**Progress on a search of crystals that contain aluminium by minimum direct gap**

Which of the 13 crystals that contain aluminium reaches a minimum direct gap of 1.49 eV, within 0.20 eV? We answer this by calculating candidates one at a time with HSE06 in VASP 6.6.1. The crystal structures were relaxed beforehand with PBEsol, a different method from the one used for these values.

The candidates and their known mean atomic mass are listed in the table.

\begin{tabular}{lrr}
\hline
candidate & structure & mean atomic mass (u) \\
\hline
MgAl4CdO8 & F-43m & 26.6 \\
AlIn3As2P2 & Pm & 72.9 \\
AlAs & Pa-3 & 51.0 \\
ScAlN2 & Pmc2\_1 & 25.0 \\
Al2InSbAs2 & Imm2 & 73.4 \\
AlGa5As6 & P3m1 & 68.8 \\
InAlN2 & R3m & 42.5 \\
ScAlO3 & R3c & 24.0 \\
AlN & zinc blende & 20.5 \\
TaAlO4 & P-42\_1m & 45.3 \\
SrZrAl2O6 & P4/mmm & 32.9 \\
Al2InN3 & P3m1 & 35.1 \\
AlSb & Pa-3 & 74.4 \\
\hline
\end{tabular}

Among crystals that contain aluminium, a higher mean atomic mass has mostly gone together with a smaller minimum direct gap in earlier results. That trend helps decide which candidate to try next.

The search begins with ScAlO3, with a minimum direct gap of 6.85 eV.

The result is above the target, which points to a crystal with a higher mean atomic mass. Next is AlSb (74.4 u), giving 0.53 eV.

The last two results define a straight line that reaches the target at a mean atomic mass of about 66.7 u. Among those left, AlGa5As6 is closest (68.8 u), and its result is 1.49 eV.

This crystal is the one we were looking for, so the search stops here.